Density of PdPtGe (Pm) as a function of biaxial strain in the (010) plane

For PdPtGe (Pm), the density depends on the biaxial strain in the (010) plane. Using PBE in VASP, we search for the biaxial strain in the (010) plane that gives 13.231 g/cm³, within 0.005 g/cm³. Consider only -1.6, -0.8, 0, +0.8 and +1.6 %, since runs at any other setting are not possible here.

A first calculation at 0 % gives 13.272 g/cm³.

With the value too high, the next setting is chosen on the side indicated by the fact that stretching a crystal usually lowers its density. This is +1.6 %, and the result is 13.231 g/cm³. Since this agrees with the target 13.231 g/cm³ within the tolerance, the search stops here.